The aim here is to find the strain along [1-100] under uniaxial stress that gives NaAlO2 (R-3m) a transverse strain of 0.14 %, within 0.02 %. All runs use PBE, in the unnamed plane-wave code. The available runs are limited to -1, -0.5, +0.5 and +1 %.

The first setting is +0.5 %. It gives −0.10 %. The next run uses −1 % and gives 0.20 %. This choice follows from the last result, which was too low, and from the fact that a crystal that is stretched in one direction usually shrinks across it. By a linear estimate from the last two runs, the target lies at about −0.70 %. The next run is at −0.5 %, the closest setting. It gives 0.10 %. Between −1 % and −0.5 % there is no further setting. The target of 0.14 % falls between their results, but neither lies within the tolerance. So the search stops here. The closer one is −0.5 %, giving 0.10 %. A linear estimate places the target at about −0.70 %.